One of 12 crystals that contain aluminium is to be identified whose effective electron mass comes to 0.32 mₑ, within 0.01 mₑ. The candidates are calculated in turn with PBEsol in SIESTA. Before these calculations, the structures were relaxed with PBE. Values of the band gap are available for every candidate from prior calculations. They are given in the table.

| candidate | structure | band gap (eV) |
|---|---|---|
| AlIn3O6 | R3 | 1.431 |
| ScAlGa2Se6 | R3 | 0.658 |
| TaAlSi2O8 | I-4m2 | 3.589 |
| YAlGa2N4 | Pm | 1.559 |
| ScAl2InO6 | R3 | 3.322 |
| Al5In3O12 | P1 | 2.567 |
| AlGa3O6 | Cm | 2.259 |
| Al3InO6 | Pc | 3.213 |
| AlIn5WO12 | P1 | 1.895 |
| LaAl2BiO6 | I-42m | 2.448 |
| Al2Ga3P5 | I-4m2 | 1.450 |
| Al3GaO6 | Cm | 3.392 |

In earlier results for crystals that contain aluminium, the band gap and the effective electron mass mostly rise together, a larger band gap corresponding to a larger effective electron mass. This trend directs the search.

Al5In3O12 is calculated first and gives 0.28 mₑ. Too low a result calls for a larger band gap. The candidate ScAl2InO6, at 3.322 eV, gives 0.38 mₑ. A straight line through the two latest results reaches the target at a band gap near 2.869 eV. With 3.213 eV, Al3InO6 is the nearest remaining candidate and gives 0.32 mₑ. This crystal is therefore the one sought, and the search ends.